# Which of the crystals of two elements reaches the wanted minimum direct gap

Using VASP with PBE, the workflow calculates the minimum direct gap of 10 crystals of two elements one by one until it finds a value of 2.394 eV, within 0.100 eV. A prior relaxation with PBE+D3(BJ) provided the crystal structures on which these calculations are based.

Already known for every candidate, the mean atomic mass is given in the following table.

| candidate | structure | mean atomic mass (u) |
|---|---|---|
| MoS2 | P6_3/mmc | 53.4 |
| ZrCl4 | P2/c | 46.6 |
| HgSe | P3_221 | 139.8 |
| ZrS2 | CdI2 type | 51.8 |
| MoS2 | R3m | 53.4 |
| TiCl4 | P2/c | 37.9 |
| SnCl4 | P2/c | 52.1 |
| Bi2Se3 | R-3m | 131.0 |
| As2Se3 | C2/m | 77.4 |
| HfCl4 | P2/c | 64.1 |

For crystals of two elements, a higher mean atomic mass has mostly been found together with a smaller minimum direct gap in earlier results. The search uses this to decide which candidate to calculate next. The first calculation, for MoS2 (P6_3/mmc), yields 1.708 eV. The result falls short of the target, so the search moves to TiCl4, whose mean atomic mass of 37.9 u is lower. It gives 2.381 eV. This crystal is therefore the one the search was looking for, and the search ends after two runs.